Which biaxial strain in the (001) plane brings the volume per atom of SiGeO4 (Cmmm) to 8.26 Å³, within 0.04 Å³, was established by successive PBEsol calculations with VASP. Calculations are available only at -3, -1.5, 0, +1.5 and +3 %, so the search is confined to these settings.

A first run at 0 % produces 8.62 Å³. Because stretching a crystal usually gives it more volume, a result that is too high points to the side of the range where -1.5 % lies, and the run at that setting gave 8.44 Å³. According to a linear estimate from the last two runs, the target lies near -3.0 %. At -3 %, the nearest setting available, the calculation yields 8.27 Å³. That result falls within the tolerance, which brought the search to an end.

The following table gathers all of the runs described above, arranged in the order in which they were made.

| strain (%) | volume per atom (Å³) |
|---|---|
| 0 | 8.62 |
| -1.5 | 8.44 |
| -3 | 8.27 |